Using Quantum ESPRESSO with PBEsol, we search for the strain along [0001] under uniaxial stress at which LiVO2 (R-3m) has a density of 4.64 g/cm³, to within 0.01 g/cm³. Runs can be done at -3, -2, -1 and 0 %, but not at any setting in between or beyond.

The first run, at 0 %, gives 4.55 g/cm³. So far the value is too low. Since stretching a crystal usually lowers its density, the next setting to try is −1 %, which gives 4.58 g/cm³.

Drawing a straight line through the last two points puts the target near −3.0 %, so we run at −3 %, the closest setting available, and get 4.64 g/cm³. This lies within the tolerance, and we stop here after three runs.

The runs discussed so far are summarised below in the order they were done.

<table>
<tr><th>strain (%)</th><th>density (g/cm³)</th></tr>
<tr><td>0</td><td>4.55</td></tr>
<tr><td>−1</td><td>4.58</td></tr>
<tr><td>−3</td><td>4.64</td></tr>
</table>